Finding a crystal with a given work function among films that contain gold

Target: a work function of 2.518 eV, within 0.100 eV, from a pool of 14 films that contain gold. Each run covers one candidate, using PBEsol in Quantum ESPRESSO. The table below lists the mean nearest-neighbour distance for each candidate, as known from earlier calculations.

| candidate | crystal structure | film | mean nearest-neighbour distance (Å) |
|---|---|---|---|
| Na2Au(101) | I4/mcm | 6.6 Å | 2.883 |
| La2AuPt(010) | Amm2 | 7.9 Å | 2.897 |
| In2Au(110) | antifluorite | 9.2 Å | 2.818 |
| Li2Au3Pd3(111) | – | 9 Å, Pd at the surface | 2.710 |
| Ca3Au(100) | Pnma | 7.8 Å | 3.064 |
| Ti3Au(111) | Cu3Au type | 11.6 Å | 2.811 |
| Au3Pd2(111) | – | 12 Å, Pd at the surface | 2.791 |
| AuW(110) | CsCl type | 9.0 Å | 2.731 |
| Cu2AuSn(001) | Cmcm | 8.8 Å | 2.675 |
| AgAu(11-20) | WC type | 7.2 Å | 2.771 |
| CuAu2(0001) | P-3m1 | 13.3 Å | 2.644 |
| CuAu2Pt3(100) | C2/m | 12.7 Å | 2.659 |
| Au4Pd(001) | C2/m | 6.0 Å | 2.760 |
| Au3Pd2Pt(11-20) | – | 8 Å, Pt at the surface | 2.717 |

Among films that contain gold, a larger mean nearest-neighbour distance has mostly gone with a smaller work function in earlier results, and the search uses this as a guide. For Au3Pd2(111), the first candidate, the result is 5.336 eV. Too high. Moving to a larger mean nearest-neighbour distance, we try La2AuPt(010) (2.897 Å) and get 3.024 eV. With the result too high, we turn to Ca3Au(100), which has a larger mean nearest-neighbour distance (3.064 Å). Result: 2.562 eV. With this result, the crystal that was looked for is found after three runs.